# The band gap of MgCu2SiSe2S2 (Fmm2) as a function of strain along [010] under uniaxial stress, and where it meets the target

The aim here is a band gap of 2.426 eV for MgCu2SiSe2S2 (Fmm2), accurate to 0.006 eV, and the setting to vary is the strain along [010] under uniaxial stress. All runs use RS-DDH in VASP 6.6.1. The structures used here were not relaxed with the same method. They had been relaxed earlier with r2SCAN. It is worth stating the constraint explicitly: the only settings available for runs are 0, +1, +2 and +3 %.

The first calculation is done at 0 %. It gives 2.447 eV.

With the first run at one end of the range and its value too high, there is only one direction left to search. +1 % comes next and yields 2.428 eV.

With this the target of 2.426 eV is reached within the tolerance, and the search ends after two runs.